This section determines the biaxial strain in the (001) plane at which the maximum zone-centre phonon frequency without LO shift of Sr2MgWO6 (I4/m) equals 819.22 cm⁻¹ to within 1.00 cm⁻¹, using PBE calculations in the unnamed plane-wave code. The set of settings at which runs are possible is limited to -3, -2, -1 and 0 %.

The first run, at -2 %, gives 828.68 cm⁻¹. The value exceeds the target. Since one run does not indicate the direction of change, a second calculation is made at -3 %. It gives 840.15 cm⁻¹. A straight line through the last two runs reaches the target at about -1.2 %. The nearest available setting, -1 %, gives 819.04 cm⁻¹. The target, 819.22 cm⁻¹, is thus reached within the tolerance after three runs.